## The minimum direct gap of crystals that contain selenium: a search for a target value

We seek, among 12 crystals that contain selenium, a crystal with a minimum direct gap of 0.4 eV. A deviation of 0.1 eV is accepted. Each candidate is calculated separately with r2SCAN, using GPAW. The crystal structures had been relaxed beforehand with PBEsol.

For every candidate, the mean atomic mass is already known. The table lists it.

| candidate | structure | mean atomic mass (u) |
|---|---|---|
| K5NaSe3 | P-62m | 50.6 |
| Rb5NaSe3 | P-62m | 76.4 |
| Zn2CdSeS2 | I-4m2 | 64.4 |
| Cd2SeS | R-3m | 84.0 |
| KY3TeSeS3 | P-6 | 67.6 |
| CdSe | zinc blende | 95.7 |
| NaAsTeSe | R3m | 76.1 |
| Ge3SnSe4 | Cm | 81.6 |
| SrLi4Se2Cl2 | P4/mmm | 38.2 |
| KYHf2Se6 | Amm2 | 95.9 |
| Cd4Se3S | Pm | 89.8 |
| Pb4SeS3 | Pm-3m | 125.5 |

We draw on earlier results for crystals that contain selenium. In these, a higher mean atomic mass usually comes with a smaller minimum direct gap. The search is guided accordingly.

First, Cd4Se3S is calculated. Its minimum direct gap is 1.2 eV. Too high. We move to a higher mean atomic mass and select Pb4SeS3, with 125.5 u. There the value is 0.4 eV. The result matches the target of 0.4 eV. This crystal is the one sought.